### Screening films with (100) faces for a target density of states near the Fermi level

Which of 12 films with (100) faces has a density of states near the Fermi level of 0.58 states/eV per atom, within 0.02 states/eV per atom? We calculate the density of states near the Fermi level for one candidate at a time with optB88-vdW in CP2K. The following table gives the known mean nearest-neighbour distance of the candidates. All values are from earlier calculations.

\begin{tabular}{lrrr}
\hline
candidate & crystal structure & film & mean nearest-neighbour distance (Å) \\
\hline
Ni5Pd5Pt2Si5Ge3(100) & – & 8 Å, Pt at the surface & 2.354 \\
NiPdSiGe(100) & – & 8 Å, Ge at the surface & 2.365 \\
NiPt2IrSi4(100) & – & 7 Å, Ni at the surface & 2.336 \\
Sr2Pb3(100) & P4/mbm & 16.9 Å & 3.301 \\
SrPd2As2(100) & I4/mmm & 6.5 Å & 2.662 \\
Zr2Ni5Pd5Si5Ge3(100) & – & 8 Å, Zr at the surface & 2.396 \\
NiCu5(100) & C2/m & 8.2 Å & 2.517 \\
HfSi(100) & Pnma & 3.5 Å & 2.553 \\
ZrHf3Si4(100) & – & 14 Å, Zr at the surface & 2.564 \\
Ta2Ni5Pd5Si5Ge3(100) & – & 8 Å, Ta at the surface & 2.386 \\
PdSi(100) & Pnma & 11.1 Å & 2.441 \\
ZrSi(100) & Pnma & 3.5 Å & 2.578 \\
\hline
\end{tabular}

The search relies on a rule for films with (100) faces. From earlier results, those with a larger mean nearest-neighbour distance mostly show a higher density of states near the Fermi level.

1. The search begins with SrPd2As2(100), which gives 0.51 states/eV per atom.
2. Below the target, so we move to a larger mean nearest-neighbour distance. Sr2Pb3(100) has 3.301 Å and gives 0.58 states/eV per atom.

This is the crystal the search looked for.